Finding the strain along [1-100] under uniaxial stress that gives Al2Ga3InP6 (R3) a target mean nearest-neighbour distance

For Al2Ga3InP6 (R3), we seek the strain along [1-100] under uniaxial stress at which the mean nearest-neighbour distance equals 2.3679 Å within 0.0001 Å, using PET-MAD-S 1.6+D3(BJ) calculations in UPET. For reference, the available settings are -1, -0.5, 0, +0.5 and +1 %, and no others.

Starting at 0 %, the calculation gives 2.3666 Å. So far the result is too low, and stretching a crystal usually moves its atoms apart. The search therefore continues with +1 %, and the value becomes 2.3681 Å. The target lies between the results at 0 % and +1 %, so the next run is at +0.5 %, between the two. It gives 2.3676 Å. The search ends without a match. The target of 2.3679 Å lies between the results for +0.5 % and +1 %, two neighbouring settings, but neither is within the tolerance. The closest is +1 %, with 2.3681 Å. A straight line between the two results reaches the target at about +0.80 %.